Target: a volume per atom of 11.35 Å³ for ZrHf3O8 (P-42m), within 0.01 Å³. The setting varied is strain along [001] under uniaxial stress, and each run is carried out with PBE in VASP 6.6.1. Runs are possible at -0.5, 0, +0.5 and +1 % and at no other setting.

The search begins with a run at 0 %. The result is 11.30 Å³.

Because stretching a crystal usually gives it more volume and the current value is too low, the workflow selects +0.5 % as the next setting. It returns 11.35 Å³. As this falls within the tolerance, the search is complete after two runs.